## The band gap of Al2Se2BrCl (Pmm2) as a function of biaxial strain in the (001) plane

The goal is a band gap of 0.92 eV for Al2Se2BrCl (Pmm2), with a tolerance of 0.03 eV. We vary the biaxial strain in the (001) plane and calculate each case with PBE+D3 in PySCF 2.15.1. These results rest on structures relaxed with PBE+D3(BJ), which is another method than the one used here. Only a fixed set of settings can be run: -2.4, -1.2, 0, +1.2 and +2.4 %.

A first calculation at 0 % gives 1.20 eV. That is too high. One run does not show which way to go, so a second run follows at +1.2 %. It gives 1.35 eV. A linear estimate from the last two runs puts the target at about -2.2 %. The closest setting we can use is -2.4 %, and it gives 0.90 eV. That value is near enough to the target, so we stop after three runs.